Which of 10 crystals that contain boron has an elastic constant C11 of 91 GPa, within 9 GPa? We calculated the elastic constant C11 one candidate at a time with CHGNet 0.3.0 in the chgnet package.

For each candidate the volume per atom is already known from earlier calculations:

```
candidate          volume per atom (Å³)
BP (wurtzite)                      11.7
LaRh3B (Pm-3m)                     15.8
Ga2BAs3 (P3m1)                     19.9
HfRh3B (Pm-3m)                     14.1
NbB2 (P6/mmm)                       9.4
CrB2 (P6/mmm)                       7.5
CeRh3B (Pm-3m)                     15.3
BAs (zinc blende)                  14.2
Al2BAs3 (P3m1)                     19.8
NdRh3B (Pm-3m)                     15.5
```

In earlier results for crystals that contain boron, the elastic constant C11 was mostly lower where the volume per atom was larger. The search uses this as a guide.

A first calculation for BAs yields an elastic constant C11 of 126 GPa.

The value is above the target, and the next candidate therefore has a larger volume per atom. For NdRh3B, with 15.5 Å³, the result is 229 GPa.

The outcome for NdRh3B runs against the rule of thumb, showing that the volume per atom does not account for everything. The search continued. Since the result is too high, we chose Ga2BAs3, whose volume per atom is larger at 19.9 Å³, and obtained 93 GPa.

The result falls within the tolerance, so this is the crystal the search was looking for.